## Searching films that contain silicon for a target ionisation energy

The aim is to identify one of 10 films that contain silicon with an ionisation energy of 8.92 eV, accurate to 0.09 eV, and r2SCAN calculations in VASP 6.6.1 are carried out candidate by candidate. Before these calculations, all structures were relaxed using PBEsol.

Earlier calculations provide the band gap for every candidate, as summarised below.

```
candidate	crystal structure	film	band gap (eV)
SiO2(0001)	P3_121	7.3 Å	4.2
SiGe(001)	C2/m	13.4 Å, H-capped	1.2
CdCu2SiTe4(100)	I-42m	15.2 Å	0.8
Mg6SiGe2(001)	Immm	13.5 Å	0.6
Si3Ge2Sn(100)	Imm2	8.0 Å, H-capped	1.1
SiC3(11-20)	R3m	5.6 Å	0.5
ZrSiO4(100)	I-4m2	5.6 Å	3.7
Si3C(100)	Pmn2_1	6.7 Å	0.2
MgSiAs2(110)	I-42d	6.3 Å	0.6
Si3SeO5(110)	–	11 Å, Se at the surface	3.0
```

For films that contain silicon, earlier results show that the band gap and the ionisation energy mostly rise together, with a larger band gap usually coinciding with a higher ionisation energy, and the search made use of this. CdCu2SiTe4(100) is taken as the first candidate and yields 5.42 eV. Too low a result leads next to SiO2(0001), whose band gap of 4.2 eV is larger, and the calculation gives 8.86 eV. The crystal thus satisfies the requirement, and the search concluded after two runs.